# Screening crystals of four elements by volume per atom

Here the task is to find, among 14 crystals of four elements, a crystal whose volume per atom is 29.662 Å³, with a tolerance of 0.700 Å³. Each candidate is calculated separately with MACE-MPA-0, running MACE 0.3.16. For every candidate the mean atomic mass is known in advance, as the following table shows.

| candidate | structure | mean atomic mass (u) |
|---|---|---|
| Zr3Ta3Mo2Si4 | Amm2 | 93 |
| Mg2CdSe2S | Imm2 | 59 |
| AlIn5Ag6O12 | P-31m | 60 |
| CaTiMoO6 | P312 | 31 |
| HfTiWO6 | Imm2 | 56 |
| BaMgSO | Cmcm | 52 |
| Cd4Te2SeS | C2/m | 102 |
| Li2TaAsO6 | P4/m | 37 |
| Ti5GeSnC5 | Cm | 41 |
| FeRuBi2O6 | C2/m | 67 |
| Tl9SbAs2S9 | P3m1 | 114 |
| In6Sb2AsP3 | Cm | 92 |
| Zr2HfW3N6 | P3 | 83 |
| GaIn4As2N3 | R3m | 72 |

For crystals of four elements, I know from earlier results that the volume per atom mostly rises with the mean atomic mass. Where I need a larger volume per atom, I pick a candidate whose mean atomic mass is higher.

I start with Zr2HfW3N6, whose volume per atom comes out at 11.639 Å³. That is too low, so I turn to a crystal with a higher mean atomic mass: Tl9SbAs2S9, at 114 u. It gives 29.239 Å³. This is near enough to 29.662 Å³, and I take this crystal as the one sought.